This example searches 10 films with (001) faces that contain iodine for an electron affinity of 2.732 eV, within 0.100 eV. Using GPAW with PBEsol, we calculate the candidates one by one. Earlier calculations already give the mean nearest-neighbour distance of each candidate, as listed in the table below.

```
candidate	crystal structure	film	mean nearest-neighbour distance (Å)
InI(001)	Cmcm	11.7 Å	3.1891
BaI2(001)	Pnma	15.9 Å	3.4226
KNa2I3(001)	–	10 Å, Na at the surface	3.2799
Li3Ag2I5(001)	–	15 Å, Ag at the surface	2.9304
CsI(001)	rock salt	11.4 Å	3.7950
In3Au2I5(001)	–	12 Å, Au at the surface	2.9013
LiI(001)	rock salt	5.9 Å	2.7878
KI(001)	rock salt	7.0 Å	3.4648
Cs2KI3(001)	–	10 Å, Cs at the surface	3.5022
Li3Cu2I5(001)	–	15 Å, Cu at the surface	2.7621
```

In earlier results for films with (001) faces that contain iodine, the mean nearest-neighbour distance and the electron affinity have mostly moved in opposite directions, so that a larger mean nearest-neighbour distance usually means a smaller electron affinity. We follow this pattern when choosing the next candidate. First we calculate Cs2KI3(001) and obtain 1.008 eV. That is too low, so the next candidate should have a smaller mean nearest-neighbour distance: In3Au2I5(001), at 2.9013 Å. It gives 4.412 eV. Joining the last two results with a straight line points to a mean nearest-neighbour distance near 3.1979 Å. The closest remaining candidate is InI(001), at 3.1891 Å, which yields 3.691 eV. A straight line through the last two results puts the target at a mean nearest-neighbour distance of about 3.5719 Å. Of the remaining candidates, KI(001) comes nearest, with 3.4648 Å, and gives 1.724 eV. A linear estimate from the two most recent results suggests a mean nearest-neighbour distance of roughly 3.3235 Å. The closest candidate left is KNa2I3(001), at 3.2799 Å, which yields 2.673 eV. For KNa2I3(001) we obtain 2.673 eV, which meets the target. In total the search needed five runs.